We require the thickness of a film with (11-20) faces that brings the mean nearest-neighbour distance of BeSe (wurtzite) to 2.14 Å (tolerance 0.01 Å). Runs were made with UPET at the PET-MAD-S 1.6+D3(BJ) level. Calculations can only be run at the following settings: 3.7, 7.3, 11 and 14.6 Å.

Starting at 11 Å, the value obtained is 2.18 Å. This is too high, and a single run does not show which way to go, so a second run was made at 14.6 Å. It gives 2.19 Å. Wrong direction: the next run was therefore at 7.3 Å, on the opposite side, and gives 2.16 Å. That was in the right direction but short of the target. Going further, to 3.7 Å, gives 2.14 Å. The value falls within tolerance, which concludes the search after four runs.

All calculations referred to above are set out below in the order performed.

```
thickness (Å)  mean nearest-neighbour distance (Å)
11                                            2.18
14.6                                          2.19
7.3                                           2.16
3.7                                           2.14
```